Using the unnamed code at the r2SCAN level, we search for the strain along [110] under uniaxial stress that brings the density of AlGa4Co5 (P4/mmm) to 8.735 g/cm³ within 0.006 g/cm³. We considered exclusively the values -1.5, -0.75, 0, +0.75 and +1.5 %.

At 0 %, the initial calculation yields 8.708 g/cm³. Physical reasoning sets the next step: stretching a crystal usually lowers its density. As the value is too low, the search continues at −1.5 % and obtains 8.763 g/cm³.

The linear estimate from the last two runs is about −0.74 %. At −0.75 %, nearest to it, the result is 8.737 g/cm³. The result agrees with the target of 8.735 g/cm³ within the tolerance, and the search is complete.

For reference, each run is given below in chronological order.

| strain (%) | density (g/cm³) |
|---|---|
| 0 | 8.708 |
| −1.5 | 8.763 |
| −0.75 | 8.737 |